For InAlN2 (R-3m), we searched for the biaxial strain in the (0001) plane yielding a volume per atom of 10.48 Å³ within 0.02 Å³, with each run calculated at the PBEsol level in VASP 6.6.1. Runs can be carried out only at -0.5, 0, +0.5 and +1 %, with no intermediate settings.

The first run, at 0 %, gives 10.42 Å³. With the current value too low, the choice of the next setting follows from the fact that stretching a crystal usually gives it more volume. Accordingly, +1 % is calculated next and yields 10.59 Å³. A straight line through the last two runs reaches the target at about +0.35 %. The nearest available setting is +0.5 %, which gives 10.51 Å³. Neither 0 % nor +0.5 %, which are adjacent among the available settings, brings the result within the tolerance, even though the target of 10.48 Å³ lies between their results. The closest is +0.5 %, with 10.51 Å³. On a straight line between the two results, the target would be reached at about +0.33 %.